We want to find the strain along [100] under uniaxial stress at which the uniaxial stress of ZnSb (Pbca) comes to 0.77 GPa, to within 0.20 GPa, using PBEsol calculations in the unnamed code. The available settings are -2, -1, +1 and +2 %, and any answer must come from this list.

The search begins at -1 %, with a result of -0.80 GPa.

Our current value was too low. Physics helps here: more stretching needs more tensile stress. That fixes the side of the next setting, +1 %, and the run there gave 0.76 GPa.

This lies close enough to the target value of 0.77 GPa, so no further runs are needed.